At which biaxial strain in the (0001) plane does the mean nearest-neighbour distance of Hf2Ti3CN4 (R3m) reach 2.1694 Å, within 0.0010 Å? This is answered with MACE-MPA-0 calculations in MACE 0.3.16. The accessible settings are limited to -3, -2, -1 and 0 %, and no intermediate values can be run.

The first run, at 0 %, gives 2.1780 Å. It is known that stretching a crystal usually moves its atoms apart. With the current value too high, the search moves to -2 %, and the run returns 2.1596 Å. Drawing a straight line through the last two results points to about -0.9 %. At -1 %, the nearest setting available, the result is 2.1692 Å. That result lies within the tolerance, so the search stops here after three runs.